Calculations with PBEsol in the unnamed code are used to identify the share of Al replaced by Ga that brings the lattice parameter c of AlInAsP (R3m) to 7.110 Å, within 0.001 Å. Calculations can be performed only at the following settings: 0, 33.3, 66.7 and 100 %.

The first run, at 33.3 %, gives 7.099 Å.

The result lies below the target. Since one run alone does not show which way to go, a further calculation follows at 100 %. It yields 7.110 Å. The result is therefore close enough to the target of 7.110 Å, and the search ends after two runs.